Among 14 crystals that contain hafnium, I wanted one with a band gap of 9.9 eV, to within 0.2 eV. The band gap was calculated with HSE06@PBE in GPAW for one candidate at a time. The crystal structures were relaxed with PBE before these calculations. This table gives the mean atomic mass of each candidate, known before the search.

| candidate | structure | mean atomic mass (u) |
|---|---|---|
| MgHfAs2 | I-42d | 88.16 |
| Sr2HfSnO6 | P4/mbm | 56.84 |
| Mg2HfSiO6 | R3 | 35.12 |
| HfSnO4 | P2_1/m | 60.20 |
| HfCO4 | Cc | 42.42 |
| RbLaZrHfO6 | Amm2 | 59.01 |
| Hf3Si3N8 | R3 | 52.27 |
| RbYHf2O6 | P4/mmm | 62.73 |
| HfSi2GeO8 | I-4m2 | 36.27 |
| HfGe2SnO6 | P4/mmm | 53.85 |
| Hf4Si2GeSnO16 | P-4m2 | 50.73 |
| Li2HfF6 | P-31m | 34.04 |
| Hf2SeSF4 | P4/mmm | 68.00 |
| Hf2S3O | P2_1 | 78.19 |

The choice follows a trend seen earlier among crystals that contain hafnium, where a higher mean atomic mass mostly goes with a smaller band gap. First candidate: HfSi2GeO8, with 2.9 eV. Too low. I moved to Li2HfF6, whose mean atomic mass is lower at 34.04 u, and got 10.0 eV. The result for Li2HfF6 is 10.0 eV, close enough to 9.9 eV. Done after two runs.